## Which of the films that contain oxygen meets a target ionisation energy

Target: an ionisation energy of 6.3 eV, within 0.1 eV. Candidates: 11 films that contain oxygen. Method: PBE in GPAW 26.7.0, one candidate per run. The table lists the band gap for each candidate, taken from earlier calculations.

| candidate | crystal structure | film | band gap (eV) |
|---|---|---|---|
| MgNiO2(10-10) | R-3m | 3.5 Å | 0.539 |
| Mg3CdO4(010) | Cm | 6.7 Å | 2.079 |
| TiSiO4(100) | Pmn2_1 | 5.7 Å | 2.888 |
| TiSnPb2O6(010) | Amm2 | 12.0 Å | 2.054 |
| BaCO3(11-20) | R3m | 5.4 Å | 3.953 |
| MgO(0001) | P6_3/mmc | 6.3 Å | 3.281 |
| HfVO4(010) | Pc | 9.9 Å | 0.155 |
| TiO2(001) | Pnma | 9.1 Å | 2.482 |
| NaLaTi2O6(100) | I-42m | 8.2 Å | 2.315 |
| Ti2N2O(010) | Cc | 10.3 Å | 1.667 |
| MgZnO2(001) | – | 9 Å, Zn at the surface | 1.302 |

The choice draws on earlier results for films that contain oxygen: there, a larger band gap usually comes with a higher ionisation energy. First calculated is TiSiO4(100): 7.4 eV. A smaller band gap should lower the result, so Ti2N2O(010) (1.667 eV) follows and gives 6.3 eV. That matches the target of 6.3 eV, so this is the crystal sought. The search ends after two runs.